To find which of 12 crystals of space group P4/mmm came to a Young's modulus of 44.3 GPa, within 7.0 GPa, candidates were calculated singly in MACE with MACE-MPA-0. The following table lists the volume per atom of every candidate, as obtained in earlier calculations.

```
candidate   volume per atom (Å³)
Sr3Ru2SnO9                  13.1
TiTaNb2C4                   11.0
ScCrGa2                     16.6
LiHgO                       13.7
Li2PbAsN                    16.3
Fe2PdIr                     13.8
Fe3Pd4Pt                    14.5
NaYBiI                      32.9
Sr2TiSnO6                   13.0
CaSn2PbO6                   13.7
GaRh5P                      14.2
Cd2AgH3O                    13.3
```

For crystals of space group P4/mmm, earlier results indicated that the Young's modulus was mostly lower where the volume per atom was larger. This rule guided the search.

1. The first candidate was ScCrGa2, whose Young's modulus came out as 102.7 GPa.
2. Since the value exceeded the target, the next candidate was NaYBiI, with a larger volume per atom of 32.9 Å³. Its result was 45.8 GPa.

With this result the crystal sought was found, and no further candidates were calculated.